Crystals of space group R3 screened for minimum direct gap

The task is to find, among 8 crystals of space group R3, one with a minimum direct gap of 2.56 eV, within 0.10 eV. Candidates are calculated one by one with PBE+D3(BJ) in CP2K. We start from earlier calculations of the formation energy. The table gives it for every candidate.

```
candidate,formation energy (eV/atom)
MgZnSn2O6,-1.7236
LuAl2GaO6,-2.8220
Ag3SI,-0.1939
AlGa2InO6,-2.0558
Li3SI,-1.4261
CdGeCl6,-1.0187
AlGa2InS6,-0.8291
MgCdSn2O6,-1.7065
```

The choice is guided by earlier results. For crystals of space group R3, a higher formation energy mostly means a smaller minimum direct gap.

First comes LuAl2GaO6. The calculated minimum direct gap is 4.20 eV. This is too high. The next candidate should have a higher formation energy. MgCdSn2O6, at −1.7065 eV/atom, gives 1.55 eV. A straight line through the two latest results hits the target at a formation energy of roughly −2.1317 eV/atom. The best match left is AlGa2InO6 with −2.0558 eV/atom. Its value is 2.50 eV. This crystal is the one we were looking for. The search ends after three runs.